This page tracks a search: what biaxial strain in the (001) plane brings the lattice thermal conductivity at 300 K of Cu2ZnSnSe4 (I-4) to 6.5 W/(m K), to within 0.1 W/(m K)? The calculations use r2SCAN in the unnamed plane-wave code. The workflow accepts only -2, -1, 0, +1 and +2 % as settings, so the answer has to come from this list.

The first run, at 0 %, gives 7.2 W/(m K).

This is too high, and one run does not show which way to go, so we try +1 % next. It gives 6.5 W/(m K).

That is close enough to the target of 6.5 W/(m K), and the search ends.